# On the share of Sb replaced by P required for a given lattice parameter a of Al4SbAs3 (Pmm2)

This problem asks for the share of Sb replaced by P that brings the lattice parameter a of Al4SbAs3 (Pmm2) to 4.14 Å, within 0.01 Å. Each run is a PBE calculation in VASP 6.6.1. A run may be performed at each of the settings 0, 33.3, 66.7 and 100 %, but at no other setting.

The initial calculation at 100 % yields 4.01 Å. The first run, at the extreme setting, gave a value that was too low, which leaves only one direction open. The run at 33.3 % comes next and yields 4.10 Å.

Drawing a straight line through the last two points puts the target near 4 %. The next run is therefore made at 0 %, the nearest available setting, and gives 4.14 Å. This is within the tolerance, and the search ends here.